Screening crystals of three elements by minimum direct gap

One at a time, 13 crystals of three elements are calculated with LDA in VASP 6.6.1 until one reaches a minimum direct gap of 3.200 eV, within 0.100 eV. The geometries used here were relaxed with PBE in an earlier step. For guidance, the mean atomic mass of each candidate is given here.

```
candidate,structure,mean atomic mass (u)
HfSO5,Pnma,41.51
Hf2GeO6,Immm,58.40
PbSnS2,Pmc2_1,97.51
MgSeO4,Cmcm,27.88
Zr3HfO8,C222,48.35
Al2InSb3,P3m1,89.01
Nb2Cd2O7,Fd-3m,47.51
Na2SeO4,Fddd,26.99
CsTe2O6,R-3m,53.79
Y2SO2,P-3m1,48.37
Sn3Se2O4,C2,64.23
ZrSn3O8,P2,47.95
Al3InO6,Cm,29.18
```

In earlier results for crystals of three elements, those with a higher mean atomic mass mostly have a smaller minimum direct gap. The choice of candidate follows this trend. The first run, on PbSnS2, yields 1.024 eV. A lower mean atomic mass should raise the result, so Sn3Se2O4 (64.23 u) follows and gives 0.736 eV. The result for Sn3Se2O4 moved away from the target, against the rule of thumb, so the mean atomic mass is not all that counts. The search goes on. Since the result lies below the target, MgSeO4 comes next, with a lower mean atomic mass of 27.88 u. Its value is 2.862 eV. This is too low, so the next candidate has a lower mean atomic mass: Na2SeO4, at 26.99 u. It gives 3.195 eV. The search ends here. This crystal meets the target of 3.200 eV.